10 crystals that contain aluminium are candidates. Goal: minimum direct gap 1.69 eV within 0.05 eV. The minimum direct gap of each is computed in turn with RPBE in Quantum ESPRESSO. All crystal structures come from a prior relaxation with PBEsol. For each candidate the mean atomic mass is known in advance:

```
candidate,mean atomic mass (u)
Al2SbAs (Pmn2_1),62.7
Ga3AlAs4 (P-4m2),67.0
ScAlInN3 (Cm),38.1
Al2GaAs2P (P3m1),50.8
Al2O3 (Pbcn),20.4
Al2AsP (R3m),40.0
Y2ScAlN4 (R3m),38.2
AlGa2P3 (I-4m2),43.2
Al2BP3 (I-4m2),26.3
AlGa2P3 (Cm),43.2
```

Earlier results for crystals that contain aluminium show that those with a higher mean atomic mass mostly have a smaller minimum direct gap. This guides the choice of candidates. First candidate: Al2O3. Its minimum direct gap is 5.71 eV. Above target. Al2SbAs, whose mean atomic mass is higher at 62.7 u, gives 1.00 eV. Below target. Al2GaAs2P, whose mean atomic mass is lower at 50.8 u, gives 1.53 eV. That is too low. Next comes a crystal with a lower mean atomic mass: AlGa2P3 (Cm), at 43.2 u. It gives 1.67 eV. With a target of 1.69 eV, this crystal meets the criterion, and no further crystals are needed.